We want the band gap of GaN (wurtzite) to come to 2.802 eV, give or take 0.030 eV, by changing the biaxial strain in the (0001) plane. Each run is a calculation with HSE06+D3(BJ) in VASP. A relaxation with PBE preceded these calculations and provided the crystal structures. Only the following settings are available for runs: -2, -1, 0, +1 and +2 %.

We begin at -2 % and obtain 3.084 eV. The result at the extreme setting exceeds the target, which leaves settings on a single side. Of these, -1 % is the next to run, and it returns 3.039 eV. The last step went the right way but not far enough, so we go further, to 0 %. This gives 2.977 eV. If the value changes linearly, the target lies at about +2.8 %. So we take +2 %, the nearest setting, and find 2.707 eV. A straight line through the last two runs reaches the target at about +1.3 %. The nearest available setting is +1 %, which gives 2.858 eV. The available settings +1 % and +2 % are neighbours, and the target of 2.802 eV lies between their results, yet neither result is within the tolerance. The closest of the two is +1 %, with 2.858 eV. A straight line between the two results reaches the target at about +1.4 %.